Exercise: at which shear strain between [110] and [001] does the mean nearest-neighbour distance of LaNi2P2 (I4/mmm) reach 2.4625 Å, within 0.0010 Å? We answer this with calculations using PBE in VASP 6.6.1. Only the following settings can be computed: 0, +1.2, +2.4 and +3.6 %.

The first setting is 0 %. The value there is 2.4696 Å. Step 2. The value from the first run is too high. That run used an end setting, so all remaining settings lie on one side of it. We take +1.2 % next. The result is 2.4625 Å. The result lies within the tolerance. We are done after two runs.